Which of 9 crystals that contain ruthenium has a density of 4.52 g/cm³, within 0.20 g/cm³? The density is calculated with PET-OMat-S in UPET, one candidate at a time.

For every candidate the mean atomic mass is available beforehand:

```
candidate    structure  mean atomic mass (u)
Y2Ru2SiGe       Pmn2_1                 80.11
TiAlRu2        Heusler                 69.25
TiNiIrRu          P4mm                 99.96
Al2RhRu         P4/mmm                 64.49
NiRuSi4         P4/nmm                 45.35
Al8CoCuRu2      P4/mmm                 45.04
Sc2Fe3Ru3C2      P-4m2                 58.47
CoNiRu          P2_1/m                 72.90
Sr3Ru2S7          C2/m                 57.45
```

In earlier results for crystals that contain ruthenium, those whose mean atomic mass is higher mostly have a higher density. The selection follows this rule, restricted to crystals that contain ruthenium.

1. The first candidate is NiRuSi4, with a density of 5.27 g/cm³.
2. The result exceeds the target. Next is Al8CoCuRu2, whose mean atomic mass is lower at 45.04 u, and it gives 4.55 g/cm³.

This matches the target of 4.52 g/cm³ within the tolerance, so the crystal is the one looked for.